# Picking a crystal with a set minimum optical phonon frequency from crystals that contain indium

Among 10 crystals that contain indium, we look for one with a minimum optical phonon frequency of 31 cm⁻¹, within 1 cm⁻¹, calculating each candidate separately with LDA in SIESTA.

For each candidate, the bulk modulus is already available from earlier calculations.

| candidate | structure | bulk modulus (GPa) |
|---|---|---|
| LiIn3P2Te2 | P-4m2 | 44.8 |
| InP | wurtzite | 69.5 |
| AgInTe2 | I-42d | 52.5 |
| In2SeS | P-3m1 | 33.0 |
| AlInO3 | R3m | 205.8 |
| GaInAs2 | P3m1 | 64.2 |
| GaInAs2 | P-4m2 | 65.0 |
| GaInBiAs | R3m | 51.7 |
| Ga2InSb3 | P3m1 | 50.9 |
| LiInSe2 | P3m1 | 36.2 |

Earlier results indicate that, for crystals that contain indium, the minimum optical phonon frequency is mostly higher where the bulk modulus is higher. The choice of candidates follows this pattern. The search begins with Ga2InSb3. Its minimum optical phonon frequency is 33 cm⁻¹. The result lies above the target. The next candidate therefore has a lower bulk modulus: LiIn3P2Te2, at 44.8 GPa, which gives 31 cm⁻¹. This is the crystal that was sought, and no further candidates need to be checked.